The minimum direct gap of BN (wurtzite) is to be brought to 4.20 eV, within 0.02 eV, by choosing the thickness of a film with (11-20) faces. The calculations use SIESTA 5.4.2 with WC. The structures entering these calculations are those obtained earlier by relaxation with PBE. Calculations can be done at 3.8, 6.4, 8.9 and 11.5 Å and at no other setting.

The search begins at 3.8 Å, with a result of 2.66 eV.

A value that is too low at the outermost setting leaves a single direction open. The search therefore continues with 8.9 Å and obtains 4.19 eV. The result lies close enough to 4.20 eV, so the search stops after two runs.